Which of 11 crystals of three elements has a mean nearest-neighbour distance of 1.880 Å, within 0.040 Å? The candidates were calculated one at a time with r2SCAN in VASP 6.6.1 to answer this.

Each candidate's mean atomic mass, available before the search, appears in the table below.

\begin{tabular}{lrr}
\hline
candidate & structure & mean atomic mass (u) \\
\hline
Hf2CN & P-3m1 & 96 \\
HfTa2Ge6 & C222 & 108 \\
HfNiGe2 & Pmn2\_1 & 96 \\
Mg3Cu3As4 & P-43m & 56 \\
NbVN2 & Imm2 & 43 \\
MgZnO2 & P4mm & 30 \\
BPO4 & I-4 & 18 \\
SrSnSe3 & P6\_3mc & 89 \\
InAu3Sb2 & I4/mmm & 158 \\
In5AsP4 & Cm & 77 \\
Rb2WCl6 & Fm-3m & 63 \\
\hline
\end{tabular}

Earlier results for crystals of three elements show that those with a higher mean atomic mass mostly have a larger mean nearest-neighbour distance, and this guided the choice of candidates.

The first calculation, for InAu3Sb2, gives a mean nearest-neighbour distance of 2.780 Å. Being too high, the result leads to Rb2WCl6, a candidate with a lower mean atomic mass of 63 u. Its calculation gives 2.629 Å. Since the result lies above the target, the next candidate has a lower mean atomic mass. It is BPO4, at 18 u, and it gives 1.474 Å. A linear estimate from the two latest results places the target near a mean atomic mass of 34 u, so MgZnO2, whose mean atomic mass of 30 u is the closest among those remaining, is next. It gives 2.107 Å. After four runs, the search closes without finding the crystal. The rule that guided it, applied to the values obtained, calls for a mean atomic mass from 18 u to 30 u, but no remaining candidate has a mean atomic mass in that range. The closest value came from MgZnO2, which gave 2.107 Å.